The task is to find, among 15 films that contain carbon, one whose surface energy is 2.1 J/m² within 0.1 J/m². The surface energy comes from SevenNet-0 calculations in SevenNet, run for one candidate at a time.

The table lists the mean nearest-neighbour distance for each candidate, as obtained in earlier calculations.

```
candidate	crystal structure	film	mean nearest-neighbour distance (Å)
Si3GeSnC3(11-20)	R3m	8.4 Å	1.9646
TaNb2C3(001)	Immm	9.5 Å	2.1801
Ti2Nb3CN4(010)	Immm	6.5 Å	2.1130
MoC(10-10)	NiAs type	7.6 Å	2.1475
Nb2CrCN2(010)	Imm2	8.6 Å	2.0200
Nb2CN(11-20)	R-3m	6.3 Å	2.0922
HfNbC2(110)	P4/mmm	4.6 Å	2.1337
SiPbC2(11-20)	P3m1	5.1 Å	1.9432
Ti5WC6(100)	C2/m	12.8 Å	2.1124
ZrNbCN(11-20)	R3m	8.0 Å	2.1409
Al2CS(11-20)	R3m	3.5 Å	2.0010
Ge3C2(110)	Imm2	4.9 Å	2.0067
Hf2TaC3(001)	I4/mmm	13.6 Å	2.2336
SnGeSiC(11-20)	R3m	5.6 Å	2.0660
Ti2CN(010)	Pmmn	6.4 Å	2.0790
```

The choice follows a trend seen in earlier results for films that contain carbon: those with a larger mean nearest-neighbour distance mostly have a higher surface energy as well.

1. First up is Ti2CN(010). Its surface energy comes out at 1.6 J/m².
2. To bring the value up, the next candidate has a larger mean nearest-neighbour distance: HfNbC2(110) (2.1337 Å). The result is 1.5 J/m².
3. The result for HfNbC2(110) moved away from the target, against the rule of thumb, so the mean nearest-neighbour distance is not all that matters here. The search goes on. To bring the value up, the next candidate has a larger mean nearest-neighbour distance: TaNb2C3(001) (2.1801 Å). The result is 2.8 J/m².
4. A straight line through the last two results puts the target at a mean nearest-neighbour distance of about 2.1551 Å. Of the remaining candidates, MoC(10-10) comes closest with 2.1475 Å, and it gives 2.3 J/m².
5. Drawing a straight line through the last two results gives a mean nearest-neighbour distance of roughly 2.1345 Å. The closest remaining match is ZrNbCN(11-20) at 2.1409 Å, with a result of 2.1 J/m².

That result is within the tolerance of the target, so this is the crystal the search was after.